Among 14 crystals of space group I-42m, one with a formation energy of −3.635 eV/atom within 0.100 eV/atom is sought. Candidates are calculated one after the other with LDA using VASP 6.6.1.

Each candidate is listed below together with its mean atomic mass, which is already known.

| candidate | mean atomic mass (u) |
|---|---|
| Cu3SbTe4 | 103 |
| SrCaTi2O6 | 32 |
| Cu2ZnSnS4 | 55 |
| YScAl2O6 | 28 |
| AlCd2AuSe4 | 96 |
| GaIn3S4 | 68 |
| NbGa4Fe2WGe4 | 80 |
| GaIn3Se4 | 91 |
| ZnCu2SiTe4 | 91 |
| Zn2AlAgO4 | 41 |
| ZnCu2SiS4 | 44 |
| NaAg2PS4 | 50 |
| Zn2SiO4 | 32 |
| Ni4PtRuSi6 | 58 |

As earlier results for crystals of space group I-42m show, those with a higher mean atomic mass mostly have a higher formation energy as well, and this relationship informs the order in which candidates are examined.

As the first candidate, Ni4PtRuSi6 is calculated, yielding a formation energy of −0.357 eV/atom. Since the result exceeds the target, the next candidate is chosen with a lower mean atomic mass. This is SrCaTi2O6, with a mean atomic mass of 32 u, and its calculation yields −3.587 eV/atom. With this result, the crystal sought has been found, the target of −3.635 eV/atom having been met after two runs.